The question is at which pressure the minimum direct gap of In2O3 (corundum) reaches 1.10 eV, within 0.01 eV. Calculations with PBEsol in the unnamed plane-wave code answer it. Only the settings -2, 0, 0.3, 5 and 7.5 GPa are available for runs.

A first run at 0 GPa gives 1.17 eV. The value is too high. A single run cannot show the direction. So a second run is made at −2 GPa, giving 1.10 eV. This lies within the tolerance. The search ends after two runs.